Here's a search for the share of Sn replaced by Ge at which SnSeS (single layer) has a band gap of 1.222 eV (tolerance 0.050 eV). All runs are HSE06@PBE, done in GPAW 26.7.0. The structures themselves come from an earlier relaxation with PBE, not with the method used here. We can only run at 0, 25, 50, 75 and 100 %, which means the closest match among those is the best we can report.

The first setting tried is 75 %, which gives 0.850 eV.

That falls short of the target. To find the direction, the second run is at 25 %, giving 1.221 eV. That's within the tolerance, so the search is done.